## Screening crystals of space group R3 that contain oxygen for a target transverse speed of sound

This search goes through 11 crystals of space group R3 that contain oxygen to find one with a transverse speed of sound of 1.92 km/s within 0.09 km/s. The calculations use PBEsol in VASP 6.6.1, one crystal at a time.

Earlier calculations provide the volume per atom for every candidate, as summarised below.

```
candidate	volume per atom (Å³)
Li2TiWO6	10.45
MgZnSn2O6	11.40
ScAlGaBiO6	10.85
MgZnGeSnO6	10.65
ZnSnBi2O6	13.38
Cd2GeSnO6	11.41
Sc2AlInO6	11.00
KHgAs3O6	19.30
ScAl2BiO6	10.38
YScGa2O6	11.23
ScAlGa2O6	9.85
```

The choice of candidates is guided by earlier results for crystals of space group R3 that contain oxygen, in which a larger volume per atom mostly came with a lower transverse speed of sound.

1. For Cd2GeSnO6, the first crystal calculated, the result is 3.27 km/s.
2. The result lies above the target. We therefore move to a larger volume per atom and calculate ZnSnBi2O6 (13.38 Å³), which yields 1.91 km/s.

After two runs, ZnSnBi2O6 gives 1.91 km/s and satisfies the target of 1.92 km/s.